## On the biaxial strain in the (001) plane required for a given volume per atom of Hf3CN2 (C2/m)

This section seeks the biaxial strain in the (001) plane that brings the volume per atom of Hf3CN2 (C2/m) to 11.810 Å³ within 0.030 Å³, using a series of r2SCAN calculations in VASP. The set of settings at which calculations were possible is limited to -3, -2, -1 and 0 %.

The starting point is -2 %, for which the calculation returns 11.445 Å³.
The search has so far produced a value that is too low. As stretching a crystal usually gives it more volume, the next run is made at 0 %, which returns 11.803 Å³.
The target is thus reached within the tolerance, and the search ends here.